For ZrPb2 (P2_1/m), the question is which share of Zr replaced by Hf gives a density of 12.9 g/cm³, to within 0.1 g/cm³. It is answered with PBEsol calculations in the unnamed plane-wave code. The choice of setting is confined to 0, 25, 50, 75 and 100 %.

The search starts at 0 %, which gives 11.4 g/cm³. An extreme setting was tried first and gave too low a value. The remaining options all lie on one side, so 25 % comes next: 11.9 g/cm³. A linear estimate from the last two runs puts the target near 75 %. The closest setting available, 75 %, gives 12.9 g/cm³. That is close enough to 12.9 g/cm³, and the search finishes here.